### Selection of a crystal with a target minimum direct gap from crystals that contain fluorine

The target is a minimum direct gap of 9.63 eV, within 0.20 eV, among 9 crystals that contain fluorine. The minimum direct gap is obtained for one candidate at a time from PBE0@PBE calculations in GPAW 26.7.0. All values refer to crystal structures that had been relaxed with PBEsol in an earlier step.

For all candidates, the mean atomic mass is available beforehand. The values are as follows.

```
candidate           mean atomic mass (u)
SrCaF4 (P4/mmm)                       34
NaAsF6 (R-3)                          26
BaCaF4 (R-3m)                         42
K2HgCl2F2 (I4/mmm)                    55
LiSbBr2F2 (Pmn2_1)                    54
NaMgF3 (Cmcm)                         21
CaF2 (fluorite)                       26
RbKMg2F6 (P4/mmm)                     29
PtPbF6 (R-3m)                         65
```

The choice is guided by earlier results for crystals that contain fluorine, in which those with a higher mean atomic mass mostly have a smaller minimum direct gap.

1. A first calculation for K2HgCl2F2 yields 5.71 eV.
2. Since the value is too low, a candidate with a lower mean atomic mass follows, namely RbKMg2F6 with 29 u. The calculation gives 10.58 eV.
3. A straight line through the last two results puts the target at a mean atomic mass of about 34 u. Of the remaining candidates, SrCaF4 comes nearest (34 u), and it gives 9.98 eV.
4. A straight line through the last two results puts the target at a mean atomic mass of about 37 u. BaCaF4 comes nearest among those left, at 42 u. It gives 9.61 eV.

The search is complete, since this crystal meets the target, 9.63 eV.